### Band gap as a selection criterion for crystals that contain selenium

Which of 13 crystals that contain selenium has a band gap of 0.54 eV, within 0.05 eV? The band gap is calculated for one candidate at a time with PBEsol+D3(BJ) in GPAW. The crystal structures had previously been relaxed with PBE.

Each candidate's mean atomic mass, known beforehand, is given in the table below.

| candidate | mean atomic mass (u) |
|---|---|
| ZnCdSeS (R3m) | 72.2 |
| Cd8Te3Se4S (P3m1) | 101.9 |
| ZnCdSe2 (R-3m) | 83.9 |
| Mg2Cd2TeSe3 (Cm) | 79.7 |
| MgZnCdHgSe4 (Pm) | 89.8 |
| InAuTeSe (R3m) | 129.6 |
| Te5Se (P2) | 119.5 |
| Zn4TeSe2S (Pm) | 72.4 |
| Cd8TeSe3S4 (P3m1) | 87.0 |
| MgCdSeS (P3m1) | 61.9 |
| Zn5CdSe2S4 (P3m1) | 60.5 |
| GeSe4C (Cc) | 66.8 |
| Cd4TeSeS2 (Pm) | 90.0 |

In earlier results for crystals that contain selenium, those with a higher mean atomic mass have mostly shown a smaller band gap. The search makes use of this.

Starting with InAuTeSe, one obtains 0.00 eV. The result falls short of the target. The next candidate is therefore Cd8Te3Se4S, whose mean atomic mass is lower at 101.9 u, and it yields 0.00 eV. With the result below the target, Zn4TeSe2S follows, having a mean atomic mass of 72.4 u, which is lower. Its result is 0.54 eV. With the target of 0.54 eV met within the tolerance, the search ends here, after three runs, with this crystal.